At which share of Si replaced by Sn does SiGe3 (Cm) attain a formation energy of 0.0563 eV/atom, within 0.0020 eV/atom? r2SCAN calculations in VASP address this. Within this study, simulations are restricted to 0, 33.3, 66.7 and 100 %.

We start at 100 % and obtain 0.0671 eV/atom. Here the first setting, taken from one end of the range, gave too high a result. Consequently, the search moves to 66.7 %, which gives 0.0606 eV/atom. Following a straight line through the latest pair of runs points to roughly 45 %. The calculation at 33.3 % returns 0.0524 eV/atom. Although the target of 0.0563 eV/atom falls between the results for 33.3 % and 66.7 %, neither neighbouring setting is within the tolerance. The nearest result, 0.0524 eV/atom, comes from 33.3 %. Interpolating linearly gives an estimate of about 49 %.